Adjusting the share of Zr replaced by Ti to bring Zr2HfCN2 (I4mm) to a target lattice parameter a

At what share of Zr replaced by Ti does the lattice parameter a of Zr2HfCN2 (I4mm) reach 4.406 Å, within 0.020 Å? To be settled by PBE calculations in CP2K 2026.2. Only 0, 25, 50, 75 and 100 % can be run, and nothing else is available.

First run at 75 %: 4.456 Å.
That is above the target. With only one point the direction is unclear, so a second run at 50 %, giving 4.508 Å.
The last two runs, joined by a straight line, meet the target at roughly 99 %. Using 100 %, the nearest available, gives 4.378 Å.
Search ended without a match. The target (4.406 Å) falls between the results for 75 % and 100 %, which are adjacent settings, yet both are outside tolerance. 100 % comes nearest with 4.378 Å. Linear interpolation puts the target at roughly 91 %.